## Pressure as a means of setting the lattice parameter c of BaSnSO2 (P4/mmm)

For BaSnSO2 (P4/mmm), we seek the pressure that brings the lattice parameter c to 4.88 Å, allowing a deviation of 0.01 Å. The values come from SevenNet calculations with SevenNet-l3i5. Calculations are available at 0, 1.5, 3 and 6 GPa and at no other settings.

At 0 GPa, the starting point, the result is 5.02 Å. It is known that pressure usually shortens the lattice parameters. Given a value that is too high, the search turns to 1.5 GPa, where the result is 4.98 Å.

A straight line through the last two runs reaches the target at about 5.3 GPa. The nearest available setting is 6 GPa, which gives 4.88 Å. Here the result agrees with the target of 4.88 Å to within the tolerance, and the search closes after three runs.